Question: at what share of As replaced by P is the mean nearest-neighbour distance of AlAs (rock salt) equal to 2.612 Å, within 0.005 Å? Method: PET-OMat-S calculations with UPET. Only the settings 0, 25, 50, 75 and 100 % are available for runs.

We start at 75 % and get 2.569 Å. The value is too low. With only one run we cannot yet tell which direction raises it, so a second run follows at 50 %: 2.596 Å. From the last two runs, a linear estimate puts the target at about 35 %. At 25 %, the nearest available setting, the result is 2.623 Å. Here the search ends without a match. The results for 25 % and 50 % bracket 2.612 Å, but neither is close enough. The best available is 25 %, giving 2.623 Å. Straight-line interpolation puts the target at about 35 %.

The following table summarises each run in the order of calculation.

\begin{tabular}{lr}
\hline
share replaced (\%) & mean nearest-neighbour distance (Å) \\
\hline
75 & 2.569 \\
50 & 2.596 \\
25 & 2.623 \\
\hline
\end{tabular}